We sought, among 16 crystals that contain copper, a crystal with a formation energy of -1.36 eV/atom to within 0.06 eV/atom. Candidates were calculated one after another with r2SCAN using the unnamed plane-wave code. The following table gives the mean nearest-neighbour distance of the candidates, taken from earlier calculations.

| candidate | structure | mean nearest-neighbour distance (Å) |
|---|---|---|
| Al4CoNi2Cu | Pmmm | 2.4745 |
| ScCuTe2 | I-42d | 2.6578 |
| TaCuRhRu | P4mm | 2.6239 |
| Co3NiCu8Ag4 | P3m1 | 2.5410 |
| HfCu2GeO4 | P-3m1 | 1.8996 |
| Ti2NiCu | P2_1/m | 2.5140 |
| TiTaCu2 | Heusler | 2.6619 |
| CdCu2SiS4 | Aem2 | 2.2216 |
| VCuS2 | P-3m1 | 2.4675 |
| ZnCuAgPt | Pmm2 | 2.5958 |
| Cu3As | Pm-3n | 2.4195 |
| CuAgHgSnSe4 | I-4 | 2.4926 |
| In7CuAu4 | P-43m | 2.7825 |
| Na6CuAuO4 | Cmmm | 2.0922 |
| Cu2HgSnS4 | I-4 | 2.3498 |
| InCuO2 | P6_3/mmc | 1.9173 |

Earlier results establish a tendency within crystals that contain copper: those with a larger mean nearest-neighbour distance mostly have a higher formation energy. The candidates were chosen with this in mind.

The search started with In7CuAu4, whose formation energy comes out as -0.22 eV/atom. With the value above the target, the search moved to CdCu2SiS4, a crystal with a smaller mean nearest-neighbour distance (2.2216 Å), which gives -0.52 eV/atom. The value lies above the target. The next candidate, HfCu2GeO4, has a smaller mean nearest-neighbour distance of 1.8996 Å and gives -1.42 eV/atom. This agrees with the target of -1.36 eV/atom within the tolerance, so this crystal is the one sought, identified after three runs.